We look for the pressure that brings the density of NbN (rock salt) to 8.523 g/cm³ within 0.005 g/cm³, using PET-OMAD-S in UPET 0.3.1. Runs are possible at 0, 1.5, 3 and 4.5 GPa, and at no other setting.

We begin with 0 GPa. The result is 8.455 g/cm³.

We know that pressure raises the density. With the current value too low, this points to 1.5 GPa, which yields 8.490 g/cm³.

A straight line through the last two runs reaches the target at about 2.9 GPa. The nearest available setting, 3 GPa, gives 8.524 g/cm³.

With this run the target 8.523 g/cm³ is met within the tolerance. The search is complete after three runs.

The table lists every run described above, in the order in which we make them.

| pressure (GPa) | density (g/cm³) |
|---|---|
| 0 | 8.455 |
| 1.5 | 8.490 |
| 3 | 8.524 |